We look for the biaxial strain in the (010) plane that brings the maximum zone-centre phonon frequency without LO shift of ZrTiO4 (C2/m) to 851.34 cm⁻¹ (tolerance 2.00 cm⁻¹), calculating with r2SCAN in the unnamed plane-wave code. Runs are restricted to -0.75, 0, +0.75 and +1.5 %, and no other settings can be requested.

We start at +1.5 % and obtain 826.52 cm⁻¹. Since the first run already sat at the end of the range and fell short of the target, only settings on one side are left. Next is +0.75 %: 838.66 cm⁻¹. From a linear estimate the target lies at about −0.03 %. Running at the nearest setting, 0 %, yields 851.98 cm⁻¹. That is close enough to the target of 851.34 cm⁻¹, and no further runs are needed.

Below is the full list of runs described above, in chronological order.

| strain (%) | max. phonon at Γ, no LO shift (cm⁻¹) |
|---|---|
| 1.5 | 826.52 |
| 0.75 | 838.66 |
| 0 | 851.98 |